Calculations with PBEsol in VASP are used to track down the biaxial strain in the (10-10) plane at which the maximum zone-centre phonon frequency without LO shift of AlH3 (R-3c) comes to 1945 cm⁻¹, allowing a margin of 1 cm⁻¹. Runs are available at -2.25, -1.5, -0.75 and 0 % and at no other settings.

A first calculation at 0 % yields 1937 cm⁻¹.

Since the opening run was already at an extreme setting and fell short, the search could only move in one direction from there. It turned next to -0.75 %, which yields 1945 cm⁻¹. This is within the tolerance of the target value, so no further runs are needed.